The question was at which strain along [001] under uniaxial stress the uniaxial stress of GaCuSe2 (P4/mmm) would reach -2.6 GPa, within 0.5 GPa, and we answered it with PBEsol calculations in VASP 6.6.1. Only the settings -3, -1.5, +1.5 and +3 % are admissible for the calculations.

We started at -3 % and got -6.0 GPa.

Since more stretching needs more tensile stress, and our value was too low, we went to -1.5 % next. It came out at -2.8 GPa.

The run at -1.5 % gave -2.8 GPa, which met the target of -2.6 GPa. In all we had made two runs.